Using PET-OMat-S+D3(BJ) in UPET 0.3.1, we look for the biaxial strain in the (0001) plane at which MgCl2 (CdI2 type) reaches a mean nearest-neighbour distance of 2.513 Å, allowing 0.001 Å either way. Runs can only be done at the following settings: 0, +0.5, +1 and +1.5 %.

The first run, at 0 %, gives 2.503 Å. The value so far is too low. Since stretching a crystal usually moves its atoms apart, the next setting to try is +0.5 %, and it gives 2.508 Å. From a straight line through the last two points, the target should be at roughly +1.00 %. At +1 %, the nearest setting, we get 2.513 Å. That lands within the tolerance, so we are done after three runs.